**TiAlWC (P-6m2): strain along [1-100] under uniaxial stress required for a target transverse strain**

For TiAlWC (P-6m2), the strain along [1-100] under uniaxial stress giving a transverse strain of -0.09 % within 0.02 % is sought by calculation (PET-MAD-S 1.6, UPET 0.3.1). Only the following settings are open for runs: -1, -0.5, +0.5 and +1 %.

At +1 % the first run gives -0.19 %. Value too low at this point. Because a crystal that is stretched in one direction usually shrinks across it, the correction points toward +0.5 %. Run at +0.5 %: -0.10 %. The target was -0.09 %, and this result is within tolerance. Done.